### Share of S replaced by Se and the Debye temperature of GaCd2AgS4 (I-42m)

Using PBEsol in the unnamed plane-wave code, I searched for the share of S replaced by Se at which GaCd2AgS4 (I-42m) has a Debye temperature of 204 K, within 2 K. My runs can be set up at 0, 25, 50, 75 and 100 % and nowhere else.

At 100 %, the first run gives 195 K. My first run used a setting at one end of the range, and its value came out too low. That leaves only the settings on one side, so I ran 75 % next. It gives 203 K. With this result the search is finished, after two runs in total.